The task is to find, among 11 crystals that contain yttrium, one with a Fermi velocity of 3.31 ×10⁵ m/s, to within 0.20 ×10⁵ m/s. Each candidate is calculated separately with rSCAN in VASP 6.6.1. For each candidate, the volume per atom is already known from previous calculations:

\begin{tabular}{lrr}
\hline
candidate & structure & volume per atom (Å³) \\
\hline
YMg & CsCl type & 27.607 \\
YP2 & P6/mmm & 18.565 \\
YAg & CsCl type & 23.837 \\
YPt3 & Cu3Au type & 17.206 \\
YS & rock salt & 20.995 \\
YB2 & P6/mmm & 12.071 \\
YSe & rock salt & 23.812 \\
YCd & CsCl type & 26.041 \\
YGa2 & P6/mmm & 20.781 \\
YIn & CsCl type & 26.419 \\
YHg & CsCl type & 25.502 \\
\hline
\end{tabular}

Within crystals that contain yttrium, the Fermi velocity has mostly been lower where the volume per atom is larger, according to earlier results. This rule, limited to crystals that contain yttrium, steers the choice of candidates. We begin with YPt3. Its Fermi velocity comes out as 4.31 ×10⁵ m/s. The value is too high. A larger volume per atom should help, so YGa2 (20.781 Å³) is next. Its result is 6.94 ×10⁵ m/s. With YGa2 the value moved away from the target. The volume per atom is a useful guide but not a complete one, so we continue. Since the result lies above the target, we turn to a crystal with a larger volume per atom. This is YIn, at 26.419 Å³, and it gives 4.80 ×10⁵ m/s. Since the result lies above the target, we turn to a crystal with a larger volume per atom. This is YMg, at 27.607 Å³, and it gives 3.42 ×10⁵ m/s. This is close enough to 3.31 ×10⁵ m/s, so this crystal is the answer to the search.